Crystals that contain oxygen: which one has the wanted shear modulus

The question is which of 10 crystals that contain oxygen has a shear modulus of 28.0 GPa, within 3.0 GPa. The shear modulus is calculated with SevenNet-0 in SevenNet, one candidate at a time.

The following values of the formation energy were calculated earlier. There is one per candidate.

```
candidate,structure,formation energy (eV/atom)
ScAlCu2O4,P2/m,-2.2171
Na6IBrO2,P4/mmm,-1.3775
Sr3Hf2TaO9,P-3m1,-3.2142
InCuO2,P6_3/mmc,-1.1773
LuAl3O6,R3,-3.1475
YScAl2O6,P-3m1,-3.2659
TiSiP2O,Cc,-1.0544
GdSiO,R-3m,-2.1306
Hf2NbGeO8,C2/m,-2.6323
YAlO3,Imma,-3.3235
```

Among crystals that contain oxygen, a higher formation energy usually goes with a lower shear modulus. The search uses this to pick the next candidate.

The first candidate is Hf2NbGeO8. Its shear modulus comes out as 88.0 GPa. The last result is too high. A higher formation energy should help, so TiSiP2O (-1.0544 eV/atom) is calculated. It gives 14.3 GPa. A linear estimate from the last two results points to a formation energy near -1.3477 eV/atom. The closest remaining candidate is Na6IBrO2 (-1.3775 eV/atom). Its result is 22.2 GPa. This is too low. So a crystal with a lower formation energy is next: GdSiO, with -2.1306 eV/atom. It gives 28.9 GPa. This crystal meets the target. No further candidates were checked.